# Screening crystals that contain germanium by mean nearest-neighbour distance

We want to find, among 12 crystals that contain germanium, a crystal whose mean nearest-neighbour distance is 2.56 Å, allowing 0.03 Å. The mean nearest-neighbour distance is calculated for one candidate after another with MACE-MPA-0 in MACE 0.3.16.

For every candidate we already have the mean atomic mass, and the table gives it.

```json
[
  {"candidate": "Si6GeSn4C", "structure": "Pc", "mean atomic mass (u)": 61},
  {"candidate": "Ti2Pt2SiGe", "structure": "P-4m2", "mean atomic mass (u)": 98},
  {"candidate": "Ge3N2O3", "structure": "Cmc2_1", "mean atomic mass (u)": 37},
  {"candidate": "Ge2SnO6", "structure": "C2/c", "mean atomic mass (u)": 40},
  {"candidate": "Si3GeSnC3", "structure": "R3m", "mean atomic mass (u)": 39},
  {"candidate": "CoNi2PdGe4", "structure": "Pm", "mean atomic mass (u)": 72},
  {"candidate": "CdAu2GeTe4", "structure": "Amm2", "mean atomic mass (u)": 136},
  {"candidate": "Ge3Sn", "structure": "R3m", "mean atomic mass (u)": 84},
  {"candidate": "CaGe2PbO6", "structure": "P4/mmm", "mean atomic mass (u)": 49},
  {"candidate": "GeC3", "structure": "P-4m2", "mean atomic mass (u)": 27},
  {"candidate": "SiGe5Sn2Pb2", "structure": "C2", "mean atomic mass (u)": 104},
  {"candidate": "TiNiGe", "structure": "P-62m", "mean atomic mass (u)": 60}
]
```

We are guided by earlier results for crystals that contain germanium, in which those with a higher mean atomic mass mostly show a larger mean nearest-neighbour distance.

1. Our first choice is TiNiGe. The result is 2.47 Å.
2. Too low. The next candidate, CoNi2PdGe4, has a higher mean atomic mass of 72 u and gives 2.38 Å.
3. The result for CoNi2PdGe4 went against the rule of thumb, away from the target. This shows the mean atomic mass is not the whole story, and the search continues. Since the value is too low, we pick a candidate with a higher mean atomic mass. That is Ge3Sn, at 84 u, which yields 2.52 Å.
4. If we draw a straight line through the last two results, the target falls at a mean atomic mass of roughly 87 u. The closest candidate left is Ti2Pt2SiGe, at 98 u, which yields 2.57 Å.

So this is the crystal in question, and no further candidates need to be checked.